## Finding the strain along [100] under uniaxial stress at which ScInN2 (Pm) reaches a target uniaxial stress

We want the strain along [100] under uniaxial stress at which ScInN2 (Pm) has a uniaxial stress of 4.967 GPa. A tolerance of 0.900 GPa is allowed. The runs use PBEsol in VASP. The available settings are -3, -1.5, +1.5 and +3 %. No other values can be run.

First run: -3 %. Result: -9.911 GPa.

So far the value is too low. Physics helps here: more stretching needs more tensile stress. The next run therefore uses +1.5 % and gives 4.463 GPa. The tolerance is met, and no further run is needed.